Finding the biaxial strain in the (0001) plane that gives YScO3 (P6_3/mmc) its target density

The question for YScO3 (P6_3/mmc) is at which biaxial strain in the (0001) plane its density reaches 4.43 g/cm³, within 0.01 g/cm³. We answer it with PET-OMat-S+D3(BJ) calculations in UPET 0.3.1. For this study, runs are limited to -1.5, 0, +1.5 and +3 %, with nothing in between.

We start at 0 % and get 4.47 g/cm³. So far the result is too high. We know that stretching a crystal usually lowers its density, so that points to +1.5 % as the next setting. It gives 4.40 g/cm³. No setting hits the target. The target of 4.43 g/cm³ falls between the results for 0 % and +1.5 %, but neither lands within the tolerance. The closest is +1.5 %, at 4.40 g/cm³. A straight line between the two puts the target at roughly +0.9 %.